This section looks for a formation energy of −0.098 eV/atom, within 0.020 eV/atom, among 8 crystals of space group P6_3mc. We compute the formation energy of each candidate separately, with r2SCAN+D3(BJ) in GPAW 26.7.0.

The volume per atom of each candidate is known from earlier calculations. The values are listed below.

```
candidate  volume per atom (Å³)
MoTeSe                   22.687
In2TeSe                  32.496
SnS2                     22.983
NbSbC2                   18.151
Ga2TeSe                  27.375
Al2TeSe                  28.054
MoPI                     20.960
WAsBr                    20.830
```

For crystals of space group P6_3mc, a larger volume per atom mostly goes with a lower formation energy. The search uses this trend to pick candidates. For NbSbC2, the first candidate, the formation energy is 0.610 eV/atom. Since the result is too high, Ga2TeSe comes next. Its volume per atom of 27.375 Å³ is larger. The calculation gives −0.528 eV/atom. The last two results suggest, on a straight line, a volume per atom of about 23.890 Å³. So SnS2 comes next, with 22.983 Å³. It gives −0.605 eV/atom. The calculation for SnS2 moved away from the target. So the rule based on the volume per atom does not always hold. The search proceeds. Since the result is too low, WAsBr comes next. Its volume per atom of 20.830 Å³ is smaller. The calculation gives −0.109 eV/atom. This is the crystal that was looked for. The search took four runs.